A maximum zone-centre phonon frequency without LO shift of 231.4 cm⁻¹, within 20.0 cm⁻¹, was sought among 10 crystals that contain titanium by calculating one candidate at a time with PET-OMat-S in UPET. Earlier calculations have provided the volume per atom for each candidate. These values are given below.

<table>
<tr><th>candidate</th><th>volume per atom (Å³)</th></tr>
<tr><td>TiTaRe2 (P4mm)</td><td>15.94</td></tr>
<tr><td>Ti3Ir3Si2Ge (P-62m)</td><td>15.01</td></tr>
<tr><td>HfTi3Si8 (Amm2)</td><td>14.92</td></tr>
<tr><td>TiSiC2 (P-4m2)</td><td>11.96</td></tr>
<tr><td>TiCoRuMo (Pmmm)</td><td>14.02</td></tr>
<tr><td>TiNiSb (half-Heusler)</td><td>17.52</td></tr>
<tr><td>ZrTiSiGe (Pmm2)</td><td>17.31</td></tr>
<tr><td>TiCr2Mo (Heusler)</td><td>13.67</td></tr>
<tr><td>Li2TiZnO4 (P-6m2)</td><td>10.80</td></tr>
<tr><td>TiV2 (cubic Laves)</td><td>15.00</td></tr>
</table>

The selection was guided by earlier results for crystals that contain titanium, in which a larger volume per atom is mostly accompanied by a lower maximum zone-centre phonon frequency without LO shift.

For TiTaRe2, the first candidate, the calculation gave 296.6 cm⁻¹.

This result is too high, so a candidate with a larger volume per atom was taken next: ZrTiSiGe, with a volume per atom of 17.31 Å³. It gave 355.1 cm⁻¹.

The calculation for ZrTiSiGe contradicted the rule of thumb by moving away from the target. Other factors besides the volume per atom are therefore involved, and the search was continued. As the value exceeded the target, TiNiSb, whose volume per atom is larger at 17.52 Å³, was calculated next and gave 223.2 cm⁻¹.

Since the result corresponds to the target of 231.4 cm⁻¹, this crystal was taken as the one sought.